## Determination of the biaxial strain in the (001) plane at which SiGe3 (P-4m2) attains a specified volume per atom

For SiGe3 (P-4m2), runs with MACE-MPA-0 in MACE 0.3.16 were used to locate the biaxial strain in the (001) plane that gives a volume per atom of 22.84 Å³ ± 0.07 Å³. Calculations are available only at the following settings: -3, -1.5, 0, +1.5 and +3 %.

At 0 %, the initial calculation yields 22.44 Å³. As stretching a crystal usually gives it more volume, and the value obtained so far was too low, the search continued with +3 %. The result was 23.12 Å³.

A straight line through the last two runs reaches the target at about +1.8 %. The nearest available setting is +1.5 %, which gives 22.79 Å³. This is within the tolerance, and the search ends here.